The task: find one of 12 crystals of two elements whose density is 4.0 g/cm³, within 0.2 g/cm³. We calculate candidates one by one with PBE in the unnamed code. The mean atomic mass needs no new calculation. The table shows it for each candidate.

```
candidate    structure  mean atomic mass (u)
MoSi2               P1                    51
PbTe          wurtzite                   167
GaP               I4mm                    50
Bi4Te3            R-3m                   174
Na4Au            P-6m2                    58
Ba3Rh       Cu3Au type                   129
Na2Bi           P6/mmm                    85
MgTe          wurtzite                    76
SrB2            P6/mmm                    36
WF2             rutile                    74
ZrH5              P3m1                    16
FeSi       zinc blende                    42
```

The choice follows a trend from earlier results for crystals of two elements: a higher mean atomic mass mostly comes with a higher density. First we calculate SrB2. We get 4.3 g/cm³. We need a lower value, so we move to a lower mean atomic mass. ZrH5 has 16 u and gives 3.9 g/cm³. This crystal fits the target of 4.0 g/cm³. We end the search here.